At which pressure does GaIn3Se3S (P3m1) reach a minimum direct gap of 1.078 eV, within 0.008 eV? We determine this by r2SCAN+rVV10 calculations with VASP. Before these calculations, all structures were relaxed with r2SCAN+D3(BJ). Keep in mind that calculations are possible at 0, 1, 2 and 4 GPa and at no other settings.

Run 1 is made at 1 GPa. Result: 0.928 eV. The value is below the target. A single run does not show the direction, so we try 4 GPa next and obtain 1.082 eV.

The target is reached within the tolerance after two runs, and the search is complete. For reference, interpolation between the runs gives about 3.92 GPa for exactly 1.078 eV.